Question: which of 9 crystals of three elements has a maximum zone-centre phonon frequency without LO shift of 245 cm⁻¹, within 30 cm⁻¹? We calculate the maximum zone-centre phonon frequency without LO shift with r2SCAN+D3(BJ)-ATM in the unnamed code, one candidate at a time.

Earlier calculations give the volume per atom for each candidate, as follows.

```
candidate          volume per atom (Å³)
MoTeSe (R3m)                      23.09
TaPBr8 (P2/m)                     29.32
TaPO4 (Cmcm)                      10.87
ZnCdO2 (P-4m2)                    13.76
SnSiO4 (F-43m)                    22.15
LaCuO2 (P6_3/mmc)                 17.96
ZrHf2S6 (C2/m)                    22.69
H16Se2C11 (P-1)                    9.46
Li4AsH (I4_1/a)                   14.71
```

Earlier results for crystals of three elements show that those with a larger volume per atom mostly have a lower maximum zone-centre phonon frequency without LO shift. That guides the choice here.

We start with TaPO4, which gives 1082 cm⁻¹.

Too high, so we go to a larger volume per atom: LaCuO2 (17.96 Å³), which gives 715 cm⁻¹.

Linear estimate from the last two results: a volume per atom of about 27.04 Å³. The closest remaining candidate is TaPBr8 (29.32 Å³). Result: 259 cm⁻¹.

That fits, so the search stops with this crystal after three runs.